**NiAs (NiAs type): pressure required for a specified mean nearest-neighbour distance**

The mean nearest-neighbour distance of NiAs (NiAs type) depends on the pressure, and PBEsol runs in VASP 6.6.1 are used to find where it reaches 2.4065 Å, within 0.0020 Å. Calculations can be performed at 0, 2.5, 5, 7.5 and 10 GPa only.

A first calculation at 5 GPa gives 2.3947 Å. It is known that pressure usually brings the atoms closer together. As the value so far is too low, 2.5 GPa is the appropriate next setting. It yields 2.4064 Å. This is within the tolerance of the target, and the search ends after two runs.